Finding the biaxial strain in the (001) plane that gives YN (rock salt) a chosen in-plane stress

This section looks for the biaxial strain in the (001) plane at which YN (rock salt) has an in-plane stress of -4.87 GPa. A deviation of 0.80 GPa is allowed. The calculations use LDA in CP2K 2026.2. Runs are possible only at the following settings: -1.6, -0.8, +0.8 and +1.6 %.

The search begins at +0.8 %. Here the result is 3.14 GPa. So far the result is too high. Since more stretching needs more tensile stress, the next setting should be -1.6 %. The run with -1.6 % gives -7.29 GPa.

I drew a straight line through the last two results. It meets the target at about -1.04 %. The nearest setting is -0.8 %, which gives -3.47 GPa. No setting meets the target of -4.87 GPa. It falls between the results for -1.6 % and -0.8 %, which are neighbours. Both results miss the tolerance. The best choice is -0.8 %, which gives -3.47 GPa. Linear interpolation puts the target at about -1.09 %.